# Selection of a crystal from crystals that contain hafnium by its longitudinal speed of sound

Among 15 crystals that contain hafnium, a crystal with a longitudinal speed of sound of 7.27 km/s, within 0.10 km/s, is sought. Calculations with r2SCAN in VASP are carried out for one candidate after another. Listed below, for each candidate, is the volume per atom as obtained in earlier calculations.

```
candidate     structure  volume per atom (Å³)
Hf2SiGeO8         I-4m2                  11.1
HfTaSi2          P4/mmm                  17.9
HfTaC2           P4/mmm                  11.7
HfSi2SnO8          Cmmm                  10.0
HfTiN2           P4/mmm                  10.6
HfW                Cmmm                  18.2
HfNbN2           P4/mmm                  11.2
HfPdSi     half-Heusler                  18.3
Hf2SN2            P-3m1                  14.1
Sr2HfGeO6         Fm-3m                  12.3
KHf2BiO6         P4/mmm                  13.6
HfH2             I4/mmm                   8.6
HfAl3        Cu3Au type                  16.7
HfTaGe2          P4/mmm                  18.7
Ba2HfTiO6          P4mm                  13.7
```

In the earlier results for crystals that contain hafnium, the longitudinal speed of sound was mostly lower for crystals whose volume per atom is larger. This trend guided the order in which candidates were examined.

1. First, Ba2HfTiO6 is calculated, giving a longitudinal speed of sound of 6.40 km/s.
2. Since the value is too low, a candidate with a smaller volume per atom is chosen. HfNbN2 (11.2 Å³) gives 6.71 km/s.
3. With the result too low, HfSi2SnO8 is taken next, as its volume per atom of 10.0 Å³ is smaller. It gives 8.26 km/s.
4. A straight line through the last two results puts the target at a volume per atom of about 10.8 Å³. Of the remaining candidates, HfTiN2 comes closest with 10.6 Å³, and it gives 7.33 km/s.

The target 7.27 km/s is thereby met, so this crystal was taken as the one looked for.